Task: find the thickness of a film with (10-10) faces at which the ionisation energy of AlP (wurtzite) reaches 6.220 eV, within 0.004 eV. Calculations use HSE06@PBE in GPAW. Before these calculations, the structures were relaxed with LDA. The calculations cover 6.6, 10, 13.3 and 16.6 Å. No other settings are available.

We begin at 10 Å and get 6.162 eV.

Too low. The direction is not yet known. A probe at 16.6 Å gives 6.134 eV.

The result moved away from the target. Next run is on the opposite side: 6.6 Å. It gives 6.222 eV.

That meets the target of 6.220 eV within the tolerance. No further runs are needed.

For reference, each run is listed below in sequence.

```
thickness (Å)  ionisation energy (eV)
10                              6.162
16.6                            6.134
6.6                             6.222
```